At which pressure does KF (rock salt) have a density of 3.04 g/cm³, to within 0.03 g/cm³? We address this with optB88-vdW calculations in CP2K. Runs were possible only at the settings 0, 4, 8 and 12 GPa.

The first run, at 4 GPa, gives 2.79 g/cm³.

The value obtained so far is too low. Since pressure raises the density, the search moves to 8 GPa. This run gives 2.98 g/cm³.

The result moved toward the target but fell short. We continue to 12 GPa. This gives 3.13 g/cm³.

The target of 3.04 g/cm³ is not reached within the tolerance by any available setting. It lies between the results of the neighbouring settings 8 GPa and 12 GPa. The nearer result is 2.98 g/cm³, obtained with 8 GPa. A linear estimate places the target at about 9.6 GPa.

Each run mentioned so far appears in the table below. Rows follow the order in which the runs were made.

| pressure (GPa) | density (g/cm³) |
|---|---|
| 4 | 2.79 |
| 8 | 2.98 |
| 12 | 3.13 |